At which thickness of a film with (11-20) faces does the surface energy of NaSnP (P6_3mc) reach 0.515 J/m², within 0.008 J/m²? We answer this with PBE calculations in the unnamed code. Runs can be performed at 3.9, 5.9, 7.9 and 9.8 Å, but not at any intermediate setting.

Starting at 3.9 Å, we obtain 0.438 J/m².

Starting from an extreme setting, the first result came out too low. This leaves the settings on one side only, and the next run, with 5.9 Å, yields 0.484 J/m².

Going further in the same direction, to 9.8 Å, yields 0.598 J/m².

The target lies between the results at 5.9 Å and 9.8 Å, so we try 7.9 Å in between, which gives 0.518 J/m².

This lies within the tolerance, which completes the search.

Here is the full list of runs, in the same order as they were made.

```
thickness (Å)  surface energy (J/m²)
3.9                            0.438
5.9                            0.484
9.8                            0.598
7.9                            0.518
```